Among 9 crystals that contain potassium, one with an effective hole mass of 1.05 mₑ, within 0.03 mₑ, is sought. The effective hole mass is calculated for one candidate after another with PBEsol in VASP 6.6.1.

Earlier calculations give the following values of the band gap for the candidates.

\begin{tabular}{lrr}
\hline
candidate & structure & band gap (eV) \\
\hline
KLiTa2O6 & C2 & 4.2 \\
KHgSe & C2/m & 0.7 \\
CsKGe2Cl6 & P4/mmm & 0.5 \\
K2LiAs & P6\_3/mmc & 0.4 \\
KLiCu2Te2 & P-3m1 & 0.8 \\
KAs4BrO6 & P6/mmm & 3.0 \\
K4Br3Cl & Im-3m & 4.1 \\
K2AlInTe4 & I-42m & 1.2 \\
K2YAuCl6 & Fm-3m & 2.1 \\
\hline
\end{tabular}

It is known from earlier results for crystals that contain potassium that the effective hole mass is mostly larger when the band gap is larger. The search is directed accordingly.

1. The first candidate is K2LiAs, for which an effective hole mass of 0.81 mₑ is obtained.
2. The value lies below the target. The next candidate, K2AlInTe4, has a larger band gap (1.2 eV) and yields 0.59 mₑ.
3. Against the rule of thumb, the result for K2AlInTe4 lies further from the target, so other factors besides the band gap must play a role. The search continues. As the value is too low, K2YAuCl6 is calculated next, its band gap being larger at 2.1 eV. The result is 0.74 mₑ.
4. A band gap of about 4.0 eV is estimated for the target by a straight line through the last two points. K4Br3Cl, with 4.1 eV, comes nearest and yields 1.02 mₑ.

The target is met by this crystal, so no further candidates are examined.